This section finds the strain along [11-20] under uniaxial stress giving SiGe (P6_3/mmc) a mean nearest-neighbour distance of 2.3649 Å, within 0.0010 Å, using PBEsol calculations in GPAW. The permitted settings are -2.4, -1.2, 0, +1.2 and +2.4 %. No other values can be requested.

A first calculation at 0 % gives 2.3731 Å. Value so far: too high. Physically, stretching a crystal usually moves its atoms apart. The search therefore moves to −1.2 %, with the result 2.3677 Å. Continuing in the same direction, the run at −2.4 % gives 2.3625 Å. Between −2.4 % and −1.2 %, which are neighbours in the set of settings, the result crosses 2.3649 Å without coming within the tolerance. Closest: −2.4 %, 2.3625 Å. Estimated position of 2.3649 Å by linear interpolation: about −1.8 %.